Among 11 crystals that contain chlorine, the aim is to find one whose maximum zone-centre phonon frequency without LO shift is 236 cm⁻¹, within 10 cm⁻¹. Each candidate is calculated in turn with PBEsol using Quantum ESPRESSO 7.5.

The candidates and their mean nearest-neighbour distance, as found in earlier calculations, are as follows.

```
candidate         structure  mean nearest-neighbour distance (Å)
Rb4HCl3              P4/mmm                                 3.16
Li6BrClO2            P4/mmm                                 2.10
Sr2ClF3                 R3m                                 2.49
CsLaCl4                R-3m                                 2.92
TiCl2              fluorite                                 2.65
CsCaCl3    cubic perovskite                                 2.90
K2BrCl                 C2/m                                 3.16
CdSnPbCl6              P312                                 2.68
Li5PS4Cl2              Amm2                                 2.22
Cs2YAgCl6             Fm-3m                                 2.84
LaTeCl               P4/nmm                                 3.07
```

In earlier results for crystals that contain chlorine, mean nearest-neighbour distance and maximum zone-centre phonon frequency without LO shift have mostly moved in opposite directions, a larger mean nearest-neighbour distance going with a lower maximum zone-centre phonon frequency without LO shift. This helps decide which candidate to try.

The first candidate is CsCaCl3, with a maximum zone-centre phonon frequency without LO shift of 267 cm⁻¹.

Since the value is too high, the search turns to a larger mean nearest-neighbour distance, choosing CsLaCl4 (2.92 Å). It gives 243 cm⁻¹.

This is the crystal the search was looking for, found after two runs.